For AlAg2BS4 (I-4), the biaxial strain in the (001) plane is sought at which the minimum direct gap equals 3.401 eV, within 0.005 eV. Calculations with HSE06, carried out in VASP 6.6.1, provide the answer. All structures used here were first relaxed with r2SCAN. Only the settings -1.5, -0.75, 0, +0.75 and +1.5 % are accessible to calculation.

Starting at 0 %, one obtains 3.424 eV.
The result lies above the target. To establish which way to move, a second run is made at +1.5 %, yielding 3.372 eV.
Drawing a straight line through the two most recent results, one expects the target at roughly +0.66 %. At +0.75 %, the nearest setting to this, the value is 3.399 eV.
The result is thus close enough to the target, and the search is complete after three runs.